**Which of the crystals of space group I4_1md has the wanted maximum zone-centre phonon frequency without LO shift**

We search 12 crystals of space group I4_1md for one with a maximum zone-centre phonon frequency without LO shift of 288.0 cm⁻¹. A deviation of up to 10.0 cm⁻¹ is accepted. Each candidate is calculated in turn with r2SCAN in VASP. The following table lists the volume per atom of the candidates. Each value is taken from earlier calculations.

\begin{tabular}{lr}
\hline
candidate & volume per atom (Å³) \\
\hline
SrPdTe & 27.273 \\
TaAs & 17.397 \\
MoAs & 16.217 \\
WP & 14.493 \\
TaP & 15.756 \\
MoP & 14.458 \\
LaIrP & 20.652 \\
CaPdTe & 25.205 \\
NbAs & 17.569 \\
NbP & 16.107 \\
BaPdTe & 29.587 \\
WAs & 16.253 \\
\hline
\end{tabular}

We use a rule from earlier results for crystals of space group I4_1md. In these crystals, the maximum zone-centre phonon frequency without LO shift mostly falls as the volume per atom rises. So a larger volume per atom points to a lower maximum zone-centre phonon frequency without LO shift.

The search begins with NbP, which gives 389.1 cm⁻¹.

The result is too high. The search moves to a larger volume per atom. The next candidate is NbAs, at 17.569 Å³. It yields 268.0 cm⁻¹.

The last two results define a straight line. That line reaches the target at a volume per atom of about 17.328 Å³. Of the candidates left, TaAs is nearest (17.397 Å³). It yields 257.8 cm⁻¹.

Against the rule of thumb, TaAs moved the value away from the target. The volume per atom is therefore not the only thing that matters. The search proceeds. Since the result is too low, the next candidate has a smaller volume per atom. It is MoAs, whose volume per atom is 16.217 Å³. The calculation gives 286.2 cm⁻¹.

This crystal meets the target within the tolerance. No further candidates are needed.